Runs in the unnamed plane-wave code with PBE+D3(BJ) are used to find the share of Se replaced by Sb at which the lattice parameter a of WMoTe2Se2 (Pm) comes to 6.1298 Å, to within 0.0020 Å. Runs are possible only at 0, 6.25, 12.5 and 25 %.

At 25 %, the first calculation gives 6.1532 Å. 6.25 % comes next and gives 6.1146 Å. The opening run, made at the end of the range, came out too high, which left only one direction to search. A straight line through the last two runs reaches the target at about 13.6 %. The nearest available setting, 12.5 %, gives 6.1300 Å. That meets the target of 6.1298 Å within the tolerance, so no further runs are needed.